For InSb (zinc blende), we look for the share of Sb replaced by As that brings the lattice parameter a to 6.489 Å, within 0.020 Å. Each run uses PET-MAD-S 1.6 in UPET. Here the calculations cover 0, 25, 50, 75 and 100 % and no other settings.

At 25 %, our first calculation gives 6.430 Å. We're below the target, but with a single run we can't tell which direction helps. So we run at 75 % and get 6.212 Å.

Fitting a straight line to the last two results, we land at roughly 11 %. The closest setting is 0 %, and there we get 6.541 Å. We end up stuck between 0 % and 25 %. They are neighbours, and 6.489 Å lies between their results, yet neither is within the tolerance. 0 % comes closest with 6.541 Å. A straight line between the two puts the target at roughly 12 %.